Question: which of the 11 films that contain nickel has a density of states near the Fermi level of 0.45 states/eV per atom, within 0.05 states/eV per atom? I calculate the density of states near the Fermi level with PBEsol in Quantum ESPRESSO, one candidate at a time. The mean nearest-neighbour distance of every candidate is known from earlier calculations. I list them here.

| candidate | crystal structure | film | mean nearest-neighbour distance (Å) |
|---|---|---|---|
| NiPd(10-10) | R-3m | 3.8 Å | 2.4532 |
| NiCuSe2S2(110) | P2/m | 5.8 Å | 2.2647 |
| In2Ni3Au(100) | I4mm | 5.8 Å | 2.4838 |
| Ni4Mo(001) | I4/m | 3.5 Å | 2.3732 |
| FeNi(11-20) | R-3m | 4.9 Å | 2.3942 |
| NiRuGe2(010) | Pmc2_1 | 12.3 Å | 2.3720 |
| CoNiCu(11-20) | P3m1 | 6.2 Å | 2.3700 |
| CoNiSi2Ge2(11-20) | R-3m | 3.9 Å | 2.2776 |
| Co2Ni(110) | I4/mmm | 6.9 Å | 2.3768 |
| NiPdGe2(100) | Pmn2_1 | 5.3 Å | 2.3539 |
| NiRu(10-10) | R-3m | 5.2 Å | 2.4675 |

I go by a trend from earlier results for films that contain nickel: the ones with a larger mean nearest-neighbour distance mostly also have a higher density of states near the Fermi level. First candidate: CoNiCu(11-20). Its density of states near the Fermi level comes out as 1.14 states/eV per atom. That is above the target. I move to a smaller mean nearest-neighbour distance and take CoNiSi2Ge2(11-20) (2.2776 Å), which gives 0.46 states/eV per atom. This is the crystal sought. Search finished after two runs.